Finding the share of Ge replaced by C that gives SiGe (zinc blende) a target bulk modulus

At which share of Ge replaced by C does the bulk modulus of SiGe (zinc blende) come to 118.61 GPa, within 7.00 GPa? This is determined here with PBEsol calculations carried out in VASP. For this question, the available settings are 0, 25, 50, 75 and 100 %. Runs at any setting in between cannot be made.

As a starting point, a run at 75 % yields 162.37 GPa.

Because the result is too high and a single run cannot reveal the direction to take, a further calculation follows at 50 %. It gives 123.19 GPa.

This result lies close enough to the target, so no further runs are needed.